The question here is at which strain along [010] under uniaxial stress the mean nearest-neighbour distance of MnFe2Ni9 (Cmmm) reaches 2.482 Å, within 0.001 Å. We answer it with MACE-MPA-0 calculations in MACE. Only the settings 0, +0.8, +1.6 and +2.4 % can be computed, and the search is restricted to these values.

The search begins at 0 %, with a result of 2.490 Å. Because the first run already sat at the end of the range and came out too high, every remaining setting lies on one side of it. We therefore continued with +0.8 % and obtained 2.484 Å. We need to go further in the same direction, and +1.6 % gives 2.478 Å. Neither +0.8 % nor +1.6 % gives a result within the tolerance, although the target of 2.482 Å lies between them and they are adjacent among the available settings. The closer of the two is +0.8 %, with 2.484 Å. Drawing a straight line between their results gives an estimate of about +1.07 % for the target.